Which of the 10 crystals that contain arsenic has a band gap of 0.41 eV, to within 0.06 eV? Calculations with PBE in Elk answer this, taking one candidate at a time. Values of mean atomic mass, already known for all candidates, are as follows.

| candidate | mean atomic mass (u) |
|---|---|
| AlAs (zinc blende) | 51 |
| GaInAsN (R3m) | 68 |
| CaZn2As2 (P-3m1) | 64 |
| GaAlAs2 (P4/mmm) | 62 |
| Al3AsP2 (P3m1) | 36 |
| Ga2In2As3P (C2) | 78 |
| La2AsN (P4/mmm) | 92 |
| AlGaSbAs (P3m1) | 73 |
| RuAsP (Pmn2_1) | 69 |
| Y2GaIn2As (Amm2) | 92 |

The choice is guided by earlier results for crystals that contain arsenic, in which a higher mean atomic mass was mostly accompanied by a smaller band gap.

Starting with AlGaSbAs, the calculated band gap is 0.15 eV.

Since the value lies below the target, CaZn2As2 is chosen for its lower mean atomic mass of 64 u. It yields 0.38 eV.

The tolerance is met, and this crystal is the one looked for. The search took two runs.